Task: among 13 crystals that contain germanium, find one with a volume per atom of 27.290 Å³, within 0.700 Å³. I compute one candidate at a time, using LDA in CP2K 2026.2.

Known mean atomic mass for all candidates:

| candidate | mean atomic mass (u) |
|---|---|
| SiGePb2O6 (Cm) | 61.11 |
| MgGeS3 (R-3) | 38.62 |
| Si2GeSnN4 (I-4) | 37.94 |
| Si4Ge3C (P-43m) | 42.78 |
| GeSnSb2Te5 (R3m) | 119.21 |
| SiGeN2 (I-42d) | 32.18 |
| ScInGe2Sb2Te8 (R3m) | 112.10 |
| Ni3Ge (Cu3Au type) | 62.18 |
| CdGeO3 (R-3c) | 46.61 |
| Si5Ge2Sn (P3m1) | 50.55 |
| SiGe2Sn3 (P3m1) | 88.25 |
| TiVGe4 (F222) | 64.89 |
| Ge2Sn3C3 (Cmm2) | 67.18 |

I rely on a trend seen in earlier results for crystals that contain germanium: a higher mean atomic mass usually means a larger volume per atom.

Starting with SiGePb2O6: 13.739 Å³. That is below the target. Next is ScInGe2Sb2Te8, with a higher mean atomic mass of 112.10 u. Result: 28.693 Å³. Too high. Moving to a lower mean atomic mass, the next choice is SiGe2Sn3 (88.25 u), which yields 26.804 Å³. This is the crystal I was looking for.